Calculations with CHGNet 0.3.0 in the chgnet package determine at which biaxial strain in the (100) plane the density of PbZrO3 (P4mm) reaches 7.66 g/cm³, to within 0.01 g/cm³. No setting other than -1.5, -0.75, 0, +0.75 and +1.5 % can be run.

At 0 %, the first run yields 7.51 g/cm³.

It is known that stretching a crystal usually lowers its density. The value so far is too low, so the search continues with −1.5 %, which yields 7.65 g/cm³.

The result lies close enough to 7.66 g/cm³, within the tolerance, and the search is complete.